Using VASP with PBEsol, runs at several values of the volume per atom are made until the pressure of CuCl (zinc blende) is within 0.1 GPa of -3.3 GPa. Runs are available only at the following settings: 18.467, 18.501, 18.514, 19.541, 19.745, 19.905 and 20.104 Å³.

The first calculation is done at 20.104 Å³ and comes out at -4.0 GPa.

At this point the value is too low. We know that a smaller volume means a higher pressure. Following that, the next choice is 19.745 Å³, and the result is -3.3 GPa. This result is close enough to the target of -3.3 GPa, and the search stops after two runs.